The question addressed here is at which pressure the density of MgCoAu (Amm2) comes to 10.116 g/cm³ within 0.040 g/cm³. Calculations with PBE in VASP provide the answer. Runs can be carried out at 0, 2.5, 5 and 10 GPa, and at no other setting.

The search begins at 0 GPa, where the result is 9.844 g/cm³. Physical reasoning fixes the next step. The present value is too low, and pressure raises the density, so the search continues with 5 GPa, giving 10.328 g/cm³. The last two runs, joined by a straight line, point to roughly 2.8 GPa. At 2.5 GPa, the closest setting that can be used, the result is 10.100 g/cm³. The target of 10.116 g/cm³ is thereby met within the tolerance, and the search ends after three runs.